The aim is to find, among 13 crystals that contain selenium, a crystal whose longitudinal speed of sound comes to 2.506 km/s within 0.090 km/s. The longitudinal speed of sound of one candidate at a time is calculated with PET-OMAD-S in UPET. The following table lists the candidates together with their volume per atom, which earlier calculations had already provided.

| candidate | volume per atom (Å³) |
|---|---|
| Cd2Pb2TeSe2S (Pc) | 25.9 |
| Rb2Se (antifluorite) | 41.9 |
| Be2SeS (P-4m2) | 15.5 |
| Zn4TeSe2S (Amm2) | 22.9 |
| Cd6Te5Se (P2/m) | 26.2 |
| Cd5Se4S (R3m) | 27.4 |
| Ga4Cu2P2Se3S (C2) | 20.4 |
| Li2In4Bi2SeS3 (C2) | 27.4 |
| Zn7Se6S (Imm2) | 21.9 |
| ZnBeTeSe (I-4m2) | 22.2 |
| Mg4TeSe2S (P3m1) | 26.8 |
| Cd4TeSe2S (C2/m) | 22.9 |
| Cd4SnTe4Se (R3m) | 26.7 |

Earlier results for crystals that contain selenium show that those with a larger volume per atom mostly have a lower longitudinal speed of sound, and this guided the choice of candidates.

Calculating Cd2Pb2TeSe2S first yields a longitudinal speed of sound of 2.750 km/s. Being above the target, this calls for a larger volume per atom. The next candidate is therefore Cd5Se4S, whose volume per atom of 27.4 Å³ leads to 3.624 km/s. The result for Cd5Se4S moved away from the target, against the rule of thumb, which shows that the volume per atom is not all that matters. The search continues from here. To bring the value down, the search turns to Rb2Se, which has a larger volume per atom of 41.9 Å³. Its result is 2.509 km/s. That result matches the target of 2.506 km/s, so this crystal is the one that was sought.